**How we set the strain normal to the plane of Zr2HfCrN4 (R3m) by changing the biaxial strain in the (0001) plane**

We wanted to find the biaxial strain in the (0001) plane at which Zr2HfCrN4 (R3m) had a strain normal to the plane of 1.08 %, give or take 0.30 %. For that we ran SevenNet-l3i5 in SevenNet 0.13.0. Only the settings -2, -1, +1 and +2 % are admissible for the calculations.

The first run, at -2 %, gave 2.41 %.

At this point the value was too high. We knew that a crystal that is stretched in a plane usually gets thinner across it, so we moved to +1 %, which gave -1.29 %.

Joining the last two results with a straight line pointed to about -0.9 % for the target. The run at -1 %, the nearest available setting, gave 1.24 %.

This result was close enough to the target of 1.08 %, and the search ended after three runs.

To keep track, we put all of those runs into one table, in the order we ran them.

| strain (%) | normal strain (%) |
|---|---|
| -2 | 2.41 |
| 1 | -1.29 |
| -1 | 1.24 |